Determination of the biaxial strain in the (001) plane required for a target density in GaN (zinc blende)

The aim was to identify the biaxial strain in the (001) plane at which GaN (zinc blende) has a density of 5.965 g/cm³, within 0.007 g/cm³. To this end, PBEsol calculations were carried out with VASP. Runs can be performed only at the settings 0, +1, +2 and +3 %, and no intermediate values are accessible.

The first calculation, performed at +2 %, yielded 6.014 g/cm³. The value obtained so far was too high. Since stretching a crystal usually lowers its density, the search moved to +3 %, which gave 5.969 g/cm³. Agreement within the tolerance was thereby reached after two runs, and the search was ended.